We look for a crystal with a Fermi velocity of 13.749 ×10⁵ m/s, within 0.400 ×10⁵ m/s, among 13 crystals of space group C2/m. Each candidate is calculated separately with PBEsol, using the unnamed plane-wave code. Previous calculations supply the volume per atom of all candidates, as shown in the table below.

| candidate | volume per atom (Å³) |
|---|---|
| CoNi2Pt | 11.753 |
| AgAu3 | 16.898 |
| CoNi2Pd | 11.593 |
| Ta2Cl | 17.253 |
| GaIn | 22.199 |
| CoPd2Rh | 13.495 |
| IrRu | 13.685 |
| Al2PtRh | 14.244 |
| Al3Cu | 14.738 |
| FePt | 13.438 |
| Al2CuRh | 13.485 |
| CoPt2Rh | 13.743 |
| CoCuAg2 | 13.958 |

Earlier results for crystals of space group C2/m show that those with a larger volume per atom mostly have a higher Fermi velocity. This trend guides the choice of the next candidate.

The first calculation, for Ta2Cl, yields a Fermi velocity of 4.337 ×10⁵ m/s.

The value is below the target. The next candidate therefore has a larger volume per atom: GaIn, at 22.199 Å³, gives 13.887 ×10⁵ m/s.

The result falls within the tolerance, so this crystal is the one sought, found after two runs.